At which share of O replaced by S does the density of SrNiO3 (P6_3/mmc) come to 4.00 g/cm³, within 0.07 g/cm³? Calculations with PET-MAD-S 1.6, carried out in UPET, are used to answer this. A run may be performed at each of the settings 0, 33.3, 66.7 and 100 %, but at no other setting.

Starting at 33.3 %, the calculation gives 4.65 g/cm³. This value is too high. Since a single run does not show in which direction to move, a second run is made at 0 %. It gives 5.42 g/cm³. The straight line through the two most recent results meets the target at roughly 61 %. At 66.7 %, the nearest setting available, the result is 4.37 g/cm³. A linear estimate from the last two results places the target at about 90 %. The closest setting available, 100 %, gives 4.05 g/cm³. This lies within the tolerance of the target value, and no further runs are needed.